We seek the biaxial strain in its plane at which the film height of WMoTe4 (single layer) reaches 3.697 Å within 0.007 Å, using calculations with PBE in Quantum ESPRESSO 7.5. The accessible settings are limited to -2.4, -1.2, 0, +1.2 and +2.4 %.

The first run, at 0 %, gives 3.627 Å. This falls short of the target, and a single point does not show which way to move. A run at −1.2 % gives 3.662 Å. A linear estimate from the last two runs puts the target at about −2.4 %. The nearest setting available is −2.4 %, which gives 3.696 Å. The result matches the target of 3.697 Å within tolerance, and no further runs are needed.